### Search for a target Fermi velocity among crystals of the CsCl type

We sought the crystal among 10 crystals of the CsCl type whose Fermi velocity is 2.63 ×10⁵ m/s, within 0.20 ×10⁵ m/s. The Fermi velocity was calculated for one candidate at a time with LDA in ABINIT. All structures were first relaxed with PBE, a method other than the one used here. The table below gives the known mean atomic mass for each candidate.

| candidate | mean atomic mass (u) |
|---|---|
| NaIn | 69 |
| IrRu | 147 |
| ZrCo | 75 |
| ZrRh | 97 |
| AlCu | 45 |
| ZrTi | 70 |
| ZrPd | 99 |
| TiRu | 74 |
| TaRu | 141 |
| AlRu | 64 |

Among crystals of the CsCl type, a higher mean atomic mass mostly goes with a lower Fermi velocity, according to earlier results. We use this to guide the search.

We started with TaRu, which gave 3.34 ×10⁵ m/s.

The value was too high. The next candidate, IrRu, has a higher mean atomic mass of 147 u, and it gave 2.74 ×10⁵ m/s.

It is therefore the crystal that was looked for. The search required two runs.